### Finding the right biaxial strain in the (0001) plane for the mean nearest-neighbour distance of Nb2TeSe2S (P3m1)

In this part we want to find the biaxial strain in the (0001) plane at which the mean nearest-neighbour distance of Nb2TeSe2S (P3m1) reaches 2.588 Å, within 0.001 Å. To answer this we ran calculations with PBE+D3(BJ) in VASP 6.6.1. The calculations could be done at -0.5, 0, +0.5 and +1 % only.

We started at 0 % and got 2.582 Å. So far the value is too low. We know that stretching a crystal usually moves its atoms apart, so the next step was +0.5 %, which gave 2.586 Å. The direction was right but the step too short. At +1 %, further along, the result is 2.589 Å. We stopped here, since this result is within the tolerance. In total the search took three runs. Between the runs we made, exactly 2.588 Å should be reached near +0.833 %.

Here are all of the runs from this section, listed in the order they were carried out.

| strain (%) | mean nearest-neighbour distance (Å) |
|---|---|
| 0 | 2.582 |
| 0.5 | 2.586 |
| 1 | 2.589 |